The aim is to find which of 10 films with (010) faces has an ionisation energy of 5.30 eV, to within 0.10 eV. The ionisation energy is calculated for one candidate at a time with PBEsol in VASP 6.6.1. The band gap of each candidate, known from earlier calculations, is listed below.

```
candidate        crystal structure    film  band gap (eV)
HfGeO4(010)                   Cmmm  13.3 Å            1.4
In2SbAs(010)                    Cm  20.1 Å            0.3
Ga3InN4(010)                    Cm   4.9 Å            0.9
BaSn2PbS4(010)                C2/m  10.5 Å            0.8
Mg2SeS(010)                   Pmmn  21.3 Å            1.9
Sc2AlInN4(010)                  Cm   4.7 Å            0.9
Ag2SO4(010)                   Fddd   8.5 Å            1.3
Al2In3SbP4(010)                 Cm   6.2 Å            0.5
CaPbF4(010)                 P2_1/m   7.5 Å            4.7
HfO2(010)                   Pca2_1  10.0 Å            3.6
```

Among films with (010) faces, a larger band gap has mostly gone with a higher ionisation energy in earlier results. The search uses this to pick the next candidate.

The first calculation, for HfGeO4(010), gives an ionisation energy of 7.40 eV. The value is above the target. The next candidate has a smaller band gap: Al2In3SbP4(010), at 0.5 eV, which gives 5.28 eV. This is the crystal being sought, so the search ends here.